Suppose we need HgTe (P3_221) with a band gap of 1.108 eV, within 0.010 eV. Which biaxial strain in the (11-20) plane achieves this? Calculations with r2SCAN in the unnamed plane-wave code will tell. Calculations are available only at the following settings: -2, -1, 0, +1 and +2 %.

The first run, at −1 %, gives 0.897 eV. So far the value is below the target. A second point at +1 % gives 1.038 eV. From a linear estimate based on the last two results, the target lies near +2.0 %. At +2 %, the closest setting, the result is 1.106 eV. With this result inside the tolerance, the search ends after three runs.